Which pressure gives NbN (wurtzite) the lattice parameter a we want?

The task is to find the pressure at which NbN (wurtzite) has a lattice parameter a of 3.1084 Å, within 0.0030 Å. I use PBEsol in Quantum ESPRESSO for the calculations. For this exercise, runs are possible at 0, 3, 6 and 9 GPa only.

I start at 0 GPa and get 3.1545 Å.

The current result is too high. I use the fact that pressure usually shortens the lattice parameters to choose the side, and run 6 GPa. The result is 3.1187 Å.

According to a linear estimate from the last two runs, about 7.7 GPa should hit the target. The nearest available choice is 9 GPa. It yields 3.1021 Å.

I have to stop without a setting that fits. 6 GPa and 9 GPa sit next to each other and bracket 3.1084 Å, but each result is outside the tolerance. Of the two, 9 GPa comes closest at 3.1021 Å. On a straight line between them, the target would be met at about 7.9 GPa.